# Finding the pressure that gives RbGeIBr2 (P4/mmm) a set mean nearest-neighbour distance

The mean nearest-neighbour distance of RbGeIBr2 (P4/mmm) depends on the pressure. We look for the setting that gives 2.896 Å, within 0.010 Å. Each run uses PET-MAD-S 1.6 in UPET 0.3.1. We restrict the search to the settings we can compute, which are 0, 2, 4 and 8 GPa.

Run one uses 0 GPa and yields 3.020 Å. Our current result is too high. Because pressure usually brings the atoms closer together, we choose 4 GPa next. That run gives 2.897 Å. The result is within the tolerance, so no further run is needed.